Sought: a crystal among 12 crystals of three elements whose minimum direct gap is 3.300 eV, within 0.100 eV. The minimum direct gap is obtained with AM05 in VASP 6.6.1, for one candidate at a time.

The following table lists the candidates together with their mean nearest-neighbour distance, taken from earlier calculations.

| candidate | mean nearest-neighbour distance (Å) |
|---|---|
| LaAlO3 (cubic perovskite) | 2.0422 |
| MgWN2 (P6_3/mmc) | 2.1235 |
| CuAgCl2 (R3m) | 2.3460 |
| KNa2Sb (Heusler) | 3.3551 |
| LiAlTe2 (I-42d) | 2.6650 |
| ZrSiO4 (I4_1/amd) | 1.7160 |
| CaAsO3 (Fm-3m) | 2.0460 |
| LiAlTe2 (R3m) | 2.5900 |
| TiGeO3 (P4mm) | 1.9031 |
| SnSe2O6 (Pa-3) | 1.7610 |
| InPS4 (I-4) | 2.1232 |
| ScPtSb (half-Heusler) | 2.7313 |

In the earlier results for crystals of three elements, the minimum direct gap was mostly smaller for crystals whose mean nearest-neighbour distance is larger. This trend guided the order in which candidates were examined.

1. The search begins with ScPtSb, which gives 0.932 eV.
2. With the result too low, TiGeO3 is taken next, as its mean nearest-neighbour distance of 1.9031 Å is smaller. It gives 2.571 eV.
3. Since the value is too low, a candidate with a smaller mean nearest-neighbour distance is chosen. ZrSiO4 (1.7160 Å) gives 4.933 eV.
4. The straight line through the two latest results indicates a mean nearest-neighbour distance of about 1.8454 Å. Among those left, SnSe2O6, at 1.7610 Å, is nearest. It yields 2.829 eV.

The search was stopped after four runs. A mean nearest-neighbour distance between 1.7160 Å and 1.7610 Å is expected for the wanted crystal, as inferred from the results collected and from the rule followed in the search. None of the candidates left untried lies in that interval. Of the crystals computed, SnSe2O6 came closest, with 2.829 eV.